**How the share of Mg replaced by Cd changes the formation energy of Mg5ZnO6 (C2/m)**

We want the formation energy of Mg5ZnO6 (C2/m) to equal −1.818 eV/atom, within 0.070 eV/atom. The setting we vary is the share of Mg replaced by Cd. Each run is a PBE calculation in VASP 6.6.1. Keep in mind that only a few settings are available. They are 0, 40, 60, 80 and 100 %.

Let us start with 80 %. The result is −1.299 eV/atom. This value is too high. One run does not tell us which way to go. So we make a second run at 100 %, which gives −1.036 eV/atom. A straight line through the two latest points crosses the target at roughly 41 %. So we go to 40 %, the nearest setting. This gives −1.861 eV/atom. This is within the tolerance. So the search stops here.